## Nb6HgSn (Pm-3): formation energy against share of Nb replaced by Ta

Search over share of Nb replaced by Ta for Nb6HgSn (Pm-3). Goal: formation energy = 0.08 eV/atom within 0.01 eV/atom. Runs: PBE, SIESTA 5.4.2. Runs are available only at 0, 33.3, 50, 83.3 and 100 %.

Run 1, at 33.3 %: -0.01 eV/atom. To see which way to go from a value that is too low, run at 0 %. It gives -0.05 eV/atom. Wrong direction. Next at 50 %, on the other side: 0.02 eV/atom. Estimate by straight line: 93 %. Next run at 100 %: 0.08 eV/atom. This is within the tolerance around the target of 0.08 eV/atom, so the search ends here after four runs.